Using PBEsol in the unnamed plane-wave code, we search for the share of Ta replaced by Nb at which the band gap of Ta2O5 (Cm) equals 3.04 eV within 0.04 eV. At present, runs can be done only at 0, 16.7, 50, 83.3 and 100 %.

Starting at 0 % gives 3.13 eV. Result of the first run: too high, at the end of the range of settings. The search therefore continues on the one remaining side, with 16.7 %, which gives 2.92 eV. Neither 0 % nor 16.7 %, adjacent among the available settings, comes within tolerance of the target, although 3.04 eV lies between their results. The nearer one is 0 % (3.13 eV). Interpolating linearly, the target would be reached at about 7 %.